Which of 9 crystals of space group P3m1 that contain sulfur has a density of 5.67 g/cm³, within 0.10 g/cm³? The density is calculated with rev-vdW-DF2 in CP2K, one candidate at a time.

The mean atomic mass of each candidate is already known:

| candidate | mean atomic mass (u) |
|---|---|
| Ta2Se3S | 105.15 |
| Hg6TeSe2S3 | 132.11 |
| Cd5PbSe3S3 | 91.86 |
| NbSnSe3S | 80.10 |
| CdZnS2 | 60.48 |
| Zr2Se3S | 75.24 |
| Hf2Se3S | 104.33 |
| HfReSe2S2 | 97.79 |
| Ti2Se3S | 60.78 |

Earlier results for crystals of space group P3m1 that contain sulfur suggest that a higher mean atomic mass usually comes with a higher density. The search uses this.

CdZnS2 comes first. Its density is 4.39 g/cm³. Below the target. NbSnSe3S has a higher mean atomic mass, 80.10 u, and gives 5.70 g/cm³. The result lies within the tolerance, so this is the crystal being sought.